Screening crystals that contain strontium for a crystal with a given volume per atom

To find a crystal among 13 crystals that contain strontium whose volume per atom is 17.98 Å³, within 1.00 Å³, we run PBEsol calculations in VASP 6.6.1 for one candidate at a time. The following table gives the known mean atomic mass for every candidate.

```
candidate         structure  mean atomic mass (u)
SrO               CsCl type                  51.8
RbSr3                 Fm-3m                  87.1
BaSrI4               P4/mmm                 122.1
SrCl              rock salt                  61.5
SrSiH6                  R-3                  15.2
SrO               rock salt                  51.8
SrMn2P2               P-3m1                  51.9
SrPd3Se4              P-43m                  90.3
SrHfBr6              P4/mmm                  93.2
SrPd2As2             I4/mmm                  90.1
Sr3Zn            Cu3Au type                  82.1
SrTlI3     cubic perovskite                 134.5
SrNbO3     cubic perovskite                  45.7
```

Earlier results help here. Among crystals that contain strontium, those whose mean atomic mass is higher mostly have a volume per atom that is larger, and this guides the choice.

A first calculation for SrTlI3 yields a volume per atom of 49.26 Å³.

Being above the target, this points to a lower mean atomic mass, so we try SrCl at 61.5 u. It yields 25.91 Å³.

Joining the two most recent results by a straight line, the target should lie at a mean atomic mass of roughly 36.7 u. We therefore try SrNbO3 (45.7 u) and obtain 12.96 Å³.

Being below the target, this points to a higher mean atomic mass, so we try SrO (CsCl type) at 51.8 u. It yields 14.72 Å³.

That falls short, so a crystal with a higher mean atomic mass is next. For SrMn2P2, with a mean atomic mass of 51.9 u, we find 17.41 Å³.

This crystal is the one we were looking for, found after five runs.